Finding the strain along [001] under uniaxial stress that sets the uniaxial stress of MgZnSe2 (Cm)

The target is a uniaxial stress of 1.3 GPa for MgZnSe2 (Cm), within 0.1 GPa. The setting to vary is the strain along [001] under uniaxial stress. Each run uses PET-OMat-S in UPET. The choice of setting is limited to -2.4, -1.2, +1.2 and +2.4 %.

First run: +1.2 %. Result: 0.7 GPa. The value so far is too low. We know that more stretching needs more tensile stress. So the next setting is +2.4 %. It gives 1.3 GPa. That is close enough. The search took two runs.